Which biaxial strain in the (0001) plane brings the band gap of Ga8Se5S3 (P3m1) to 1.695 eV, within 0.020 eV? r2SCAN+D3(BJ)-ATM calculations in the unnamed plane-wave code are made at several settings to find out. Before these calculations, all structures had been relaxed with r2SCAN+D3(BJ). Runs are available only at -1, -0.5, 0, +0.5 and +1 %.

The search starts at 0 %, which gives 1.602 eV. Too low, but the direction is not yet known, so the next run is at +1 %. It gives 1.362 eV. A linear estimate points to roughly −0.39 %, so the next run is at the nearest setting, −0.5 %. It gives 1.701 eV. The value is close enough to the target, so no further run is needed. The search took three runs.